The task is to find, among 12 crystals that contain sulfur, a crystal with a band gap of 3.96 eV, within 0.08 eV. We calculate the band gap for one candidate after another, with DD-r2SCANH in VASP 6.6.1. The crystal structures used here had been relaxed beforehand with r2SCAN. The table below lists the mean atomic mass of each candidate, which is already known.

| candidate | structure | mean atomic mass (u) |
|---|---|---|
| ZnS | zinc blende | 48.7 |
| Zn2BeSeS2 | I-4m2 | 47.1 |
| GeS2 | I-42d | 45.6 |
| In2S3 | I4_1md | 65.2 |
| InAuS2 | R-3m | 94.0 |
| GaAuS2 | R-3m | 82.7 |
| SnS2 | I-42d | 60.9 |
| Mg2AlCuS4 | I-42m | 33.4 |
| ScAuS2 | R-3m | 76.5 |
| ZnCd3S4 | P-43m | 66.4 |
| Ga2S3 | I4_1md | 47.1 |
| MgZn2SeS2 | I-4m2 | 49.7 |

In earlier results for crystals that contain sulfur, crystals whose mean atomic mass is higher mostly have a band gap that is smaller. This gives us a reasonable order in which to try the candidates. We start the search with InAuS2 and obtain 2.03 eV. We are below the target, and a crystal with a lower mean atomic mass comes next: SnS2, at 60.9 u. Its result is 3.48 eV. From a linear estimate based on the last two runs, the target should lie at a mean atomic mass near 49.9 u. The closest candidate left is MgZn2SeS2, with 49.7 u. Its result is 3.69 eV. The last two results give a linear estimate. The target should lie at a mean atomic mass of about 35.3 u. Among those left, Mg2AlCuS4 is closest at 33.4 u. It yields 4.05 eV. We are above the target, and a crystal with a higher mean atomic mass comes next: GeS2, at 45.6 u. Its result is 4.10 eV. For GeS2, the value went the wrong way, contrary to the rule of thumb. The mean atomic mass evidently does not decide everything, and the search goes on. Since the value is too high, the next candidate should have a higher mean atomic mass. We take ZnS, with 48.7 u, which gives 3.93 eV. Since this falls within the tolerance, this crystal is the answer, found after six runs.